Among 14 crystals that contain zinc, we look for a minimum direct gap of 5.0 eV within 0.1 eV, computing each candidate with AM05 in Quantum ESPRESSO. The structures come from a prior relaxation with PBEsol.

For each candidate we already know the mean atomic mass, given below:

\begin{tabular}{lrr}
\hline
candidate & structure & mean atomic mass (u) \\
\hline
MgZnO2 & Pm & 30.42 \\
Zn2SiSnO6 & R3 & 37.35 \\
CaZnC2O6 & R-3 & 22.55 \\
Zn5Te4Se & R3m & 91.63 \\
Mg3ZnSe4 & R-3m & 56.77 \\
MgZn2O3 & I-4m2 & 33.84 \\
Zn3BeO4 & I-42m & 33.64 \\
Zn2TeS & P6\_3mc & 72.60 \\
MgZnO2 & P3m1 & 30.42 \\
ZnGa2O4 & spinel & 38.40 \\
ZnTe & wurtzite & 96.49 \\
Mg3ZnS4 & R-3m & 33.32 \\
Zn2SiO4 & spinel & 31.83 \\
Zn2HgTe3 & I-4m2 & 119.02 \\
\hline
\end{tabular}

Among crystals that contain zinc, a higher mean atomic mass has mostly gone together with a smaller minimum direct gap in earlier results, and the search makes use of this.

The first candidate is ZnTe, and its minimum direct gap comes out as 1.3 eV.

Since the result is too low, we go to a lower mean atomic mass: CaZnC2O6, at 22.55 u, gives 5.0 eV.

The value meets the target of 5.0 eV within the tolerance, so this crystal is the one we want.